The aim is to find the biaxial strain in the (0001) plane at which the in-plane stress of ZnCd5Se3S3 (P3m1) reaches 0.42 GPa, within 0.08 GPa. This is determined with PET-OMat-S calculations in UPET 0.3.1. Runs are available at -1, -0.5, +0.5 and +1 % and at no intermediate or further settings.

The first run, at +1 %, gives 0.79 GPa. So far the result is too high. From physics, more stretching needs more tensile stress. Accordingly, +0.5 % was run next, and it gave 0.40 GPa. This is within the tolerance, so the search ends after two runs. Interpolated between the calculated points, the setting for exactly 0.42 GPa is about +0.526 %.